The target was a shear modulus of 60.52 GPa, within 2.00 GPa, and the candidates were 10 crystals that contain gallium. I calculated them one at a time with MACE-MPA-0 in MACE. The table below lists the formation energy of each candidate, taken from earlier calculations.

```
candidate      structure  formation energy (eV/atom)
GaIn5As6              Cm                       −0.26
Ca2GaOsO6          Fm-3m                       −2.09
GaIn2Sb3          C222_1                       −0.13
LaGaInPd            Cmmm                       −0.72
Ga3In3As5P            Cm                       −0.27
Ga3SbAsP              Cm                       −0.30
ScGa4Mo2          I4/mmm                       −0.31
GaAlAs2              R3m                       −0.42
BaSrAl7Ga             Cm                       −0.27
Sc2Al4GaInO12        P-1                       −2.78
```

For crystals that contain gallium, a higher formation energy had mostly gone with a lower shear modulus in earlier results. I chose candidates with that in mind. My first pick was Sc2Al4GaInO12, with a result of 63.72 GPa. That was too high, so I took a crystal with a higher formation energy next: Ca2GaOsO6, with a formation energy of −2.09 eV/atom. It gave 61.41 GPa. With this crystal inside the tolerance, the search was complete after two runs.